### A target maximum zone-centre phonon frequency without LO shift among crystals that contain zirconium

Target: a maximum zone-centre phonon frequency without LO shift of 799.0 cm⁻¹, within 20.0 cm⁻¹, among 12 crystals that contain zirconium. Candidates are computed one by one using PBEsol in VASP 6.6.1.

The table lists the mean nearest-neighbour distance of each candidate, taken from earlier calculations.

```
candidate,mean nearest-neighbour distance (Å)
ZrHfPb2O6 (R3m),2.1078
ZrAu2 (I4/mmm),2.8831
Ca6ZrO8 (Fm-3m),2.2506
Zr2Fe (I4/mcm),2.6730
Zr2NbCN2 (I4mm),2.2288
Zr2HfCN2 (P-3m1),2.2591
Zr2CuPt (P4/mmm),2.8231
MgZrB2O6 (R-3),1.5292
ZrPdSn (half-Heusler),2.7321
Zr4CN3 (C2/m),2.2832
Zr2BC (P-3m1),2.3693
Zr2TiSiO8 (Cmm2),1.8943
```

Earlier results for crystals that contain zirconium show that those with a larger mean nearest-neighbour distance mostly have a lower maximum zone-centre phonon frequency without LO shift, which guides the choice.

Starting with ZrAu2, the maximum zone-centre phonon frequency without LO shift comes out as 190.9 cm⁻¹.

Too low. Next is ZrHfPb2O6, with the smaller mean nearest-neighbour distance of 2.1078 Å, giving 805.0 cm⁻¹.

This lies close enough to the target of 799.0 cm⁻¹, which makes this crystal the answer.